## Finding the biaxial strain in its plane at which TiVTe2Se2 (single layer) reaches a target film height

Here the task is to tune the biaxial strain in its plane until the film height of TiVTe2Se2 (single layer) is 3.29 Å, within 0.01 Å. The runs are done with PET-OMat-S in UPET. The available runs cover -2, -1, 0, +1 and +2 %, and no other settings.

The first run, at 0 %, gives 3.32 Å. Too high so far. Since one run says nothing about the direction, we add a run at +2 %. It gives 3.26 Å. A linear estimate based on the last two runs points to about +1.0 %. We take the nearest available setting, +1 %, which gives 3.29 Å. That is close enough to the target of 3.29 Å, and we stop after three runs.